For MnCo4Ni3 (P-4m2), the share of Co replaced by Fe giving a maximum atomic spin moment of 2.999 μB, to within 0.009 μB, was sought through a series of calculations with PBEsol in VASP 6.6.1. Calculations could be carried out only at 0, 6.25, 12.5 and 25 %.

Starting at 25 %, the calculation returned 2.843 μB. The first run, at an extreme setting, had fallen short of the target. With only one direction open, 6.25 % came next. Its result was 2.997 μB. This was within the tolerance, and the search ended.